## Finding the strain along [001] under uniaxial stress at which ScAuSn (half-Heusler) reaches the wanted mean nearest-neighbour distance

At which strain along [001] under uniaxial stress does the mean nearest-neighbour distance of ScAuSn (half-Heusler) come to 2.8128 Å, within 0.0007 Å? We answer this with PBE calculations in GPAW 26.7.0. Only the settings -1.5, 0, +1.5 and +3 % are available for runs.

At +1.5 %, the first run gives 2.8221 Å. So far the result is too high, and stretching a crystal usually moves its atoms apart. The search therefore moves to 0 %, giving 2.8173 Å. By a straight line through the last two points, the target lies near -1.4 %. At -1.5 %, the closest available, the result is 2.8131 Å. The result meets the target of 2.8128 Å within tolerance, and the search is complete.